## Looking through crystals of space group P4/mmm for a given maximum zone-centre phonon frequency without LO shift

Among 11 crystals of space group P4/mmm, we want the one that reaches a maximum zone-centre phonon frequency without LO shift of 594.49 cm⁻¹, within 20.00 cm⁻¹. We compute the maximum zone-centre phonon frequency without LO shift with MACE-MPA-0 in MACE, one crystal after another. Earlier calculations already give the volume per atom of each candidate, so we list them here.

```
candidate      volume per atom (Å³)
Al2Fe6C                      10.988
AgPd2Sn                      17.502
Ba2Ca2MgPd3O8                16.321
Rb5ICl4                      39.280
BaCaHg2O4                    17.053
Hf2VRu                       17.590
Ti2AlPt                      16.021
Cd7Si                        21.913
Y2MgSnO6                     12.515
CsCaI2Cl                     43.014
LiZr2AsO6                    14.120
```

Earlier results for crystals of space group P4/mmm show that those with a larger volume per atom mostly have a lower maximum zone-centre phonon frequency without LO shift. We use that to pick which candidate to try. We start with Hf2VRu, and its maximum zone-centre phonon frequency without LO shift comes out at 189.40 cm⁻¹. Too low. We move to a smaller volume per atom and take Al2Fe6C, whose volume per atom is 10.988 Å³. It gives 599.48 cm⁻¹. This crystal fits 594.49 cm⁻¹, and the search ends here after two runs.